The aim was to find the pressure at which the maximum zone-centre phonon frequency without LO shift of AlCuO2 (R-3m) reached 788.5 cm⁻¹, within 3.0 cm⁻¹. Calculations with PBEsol in VASP were used. Runs were possible only at 0, 4, 8, 12 and 16 GPa.

Run 1 was made at 0 GPa and gave 753.3 cm⁻¹.
An initial value below the target, obtained at the limit of the range, left settings on only one side to try. Next was 8 GPa: 789.2 cm⁻¹.
This was within the tolerance, and the search for 788.5 cm⁻¹ ended after two runs.
By interpolation, the exact target of 788.5 cm⁻¹ lay at about 7.84 GPa.